V2GaC (P6_3/mmc): density against biaxial strain in the (10-10) plane

The goal is a density of 6.48 g/cm³ for V2GaC (P6_3/mmc), within 0.02 g/cm³. The setting varied is the biaxial strain in the (10-10) plane. Calculations use MACE-MPA-0 in MACE. The available settings are limited to -2.4, -1.2, 0, +1.2 and +2.4 %.

At 0 %, the first run gives 6.37 g/cm³. The value so far is too low. Since stretching a crystal usually lowers its density, the next setting is taken from the side this points to. That setting is -2.4 %. It gives 6.57 g/cm³. A linear estimate from the last two runs puts the target near -1.3 %. The closest setting that can be used is -1.2 %. It gives 6.47 g/cm³. This value lies within the tolerance. The search is complete after three runs.